Al2TeSe (single layer): finding the right share of Al replaced by Ga for a target maximum zone-centre vibration frequency

We want the maximum zone-centre vibration frequency of Al2TeSe (single layer) at 285.19 cm⁻¹, within 7.00 cm⁻¹, and need the share of Al replaced by Ga that gets us there. Method: PET-OMAD-S, program: UPET. The available settings are limited to 0, 33.3, 50, 83.3 and 100 %, and the answer must be sought among these.

Run 1 at 0 % gives 432.24 cm⁻¹. Since the first run already used an extreme setting and its value was too high, the search can only move one way. 50 % is next and gives 380.03 cm⁻¹. That moved toward the target but fell short, so a run further on at 83.3 % gives 375.75 cm⁻¹.

Good direction, too small a step. Going further to 100 % gives 284.83 cm⁻¹. This falls within the tolerance of the target, and the search ends after four runs. Between the runs, interpolation gives about 99.9 % for exactly 285.19 cm⁻¹.